The question addressed here is which biaxial strain in the (001) plane yields a strain normal to the plane of 2.50 % for HfTi2NbSi4 (Pmmm), within 0.20 %. It is answered by PBE calculations in the unnamed plane-wave code. The settings accessible to the calculations are restricted to -2.4, -1.2, +1.2 and +2.4 %.

The initial run is performed at -1.2 % and gives 1.16 %.

Because a crystal that is stretched in a plane usually gets thinner across it, and the current value is too low, the search was moved to -2.4 %. There, 2.46 % was obtained.

The target value, 2.50 %, is thus reached within the tolerance, and the search was stopped.